The question is which of 13 crystals that contain lead has a mean nearest-neighbour distance of 2.523 Å within 0.050 Å. To answer it, we calculate the mean nearest-neighbour distance with r2SCAN in GPAW 26.7.0, taking the candidates one by one.

To steer the search we use the mean atomic mass, which is already known for every candidate, as shown in the table below.

```
candidate             mean atomic mass (u)
SiPbAs2 (I-42d)                      96.28
IrPb (R-3m)                         199.71
Ge3Sn2Pb4C3 (P3m1)                  110.01
TiAl2PbO6 (P4/mmm)                   40.50
NaPb (P4/mmm)                       115.09
Ti3Co3Si2Pb (P-62m)                  64.86
Cs2PbClF6 (Fm-3m)                    62.25
Ge2PbTe2Se (P3m1)                   114.44
V3Pb (P6_3/mmc)                      90.01
ZrSnPb2O6 (Pmm2)                     72.03
Al2Pb (antifluorite)                 87.05
TlPbI2Br (Pmmm)                     149.06
PbSe (rock salt)                    143.09
```

Our choice is guided by earlier results for crystals that contain lead, in which a higher mean atomic mass mostly went along with a larger mean nearest-neighbour distance.

For the first candidate, IrPb, the mean nearest-neighbour distance comes to 2.816 Å. Since the result is too high, TlPbI2Br comes next. Its mean atomic mass of 149.06 u is lower. The calculation gives 3.260 Å. The rule of thumb fails for TlPbI2Br, whose result lies further from the target, and this reminds us that the mean atomic mass is not the only influence. We carry on with the search. As the last result is too high, we pick ZrSnPb2O6, whose mean atomic mass of 72.03 u is lower, and find 2.100 Å. If we draw a straight line through the last two results, the target falls at a mean atomic mass of roughly 100.12 u. The closest remaining candidate is SiPbAs2, at 96.28 u, which yields 2.525 Å. This crystal thus meets the target of 2.523 Å within the tolerance, and the search is complete after four runs.